Among 11 crystals that contain vanadium, the one sought has a density of 5.732 g/cm³, allowing 0.300 g/cm³. Its density is obtained candidate by candidate with optB86b-vdW in VASP.

The table lists the candidates with their known mean atomic masses.

```
candidate  structure  mean atomic mass (u)
ZrVC2           R-3m                 41.55
VPt           P4/mmm                123.01
VSiC2           P3m1                 25.76
HfV2H4        I4_1/a                 40.63
V5Ir            Cmmm                 74.49
VWC2            Pmm2                 64.70
TaVC2         P4/mmm                 63.98
Ta2VN3          Amm2                 75.81
VC         rock salt                 31.48
NbVN2          P-6m2                 42.97
VNi2Si       Heusler                 49.10
```

For crystals that contain vanadium, earlier results show that the density is mostly higher where the mean atomic mass is higher. This rule guides which candidate comes next. A first calculation, for VPt, yields 14.546 g/cm³. Since the result exceeds the target, NbVN2 follows, its mean atomic mass being lower at 42.97 u. The result is 7.437 g/cm³. With the result too high, VC is chosen for its lower mean atomic mass of 31.48 u. It returns 5.883 g/cm³. The search ends here, since this crystal meets the target of 5.732 g/cm³.